At which share of Sn replaced by Si does the band gap of K2SnO3 (Pnma) reach 2.76 eV, within 0.10 eV? This was determined by PBEsol calculations in VASP. Results can be obtained at 0, 25, 50, 75 and 100 %, but not at intermediate or further settings.

At 0 %, the initial calculation yields 2.26 eV. With the first run at the outermost setting and its value too low, only settings on the opposite side are left to consider. The next run, at 50 %, gives 2.75 eV. The tolerance is satisfied with this run, which concludes the search after two runs.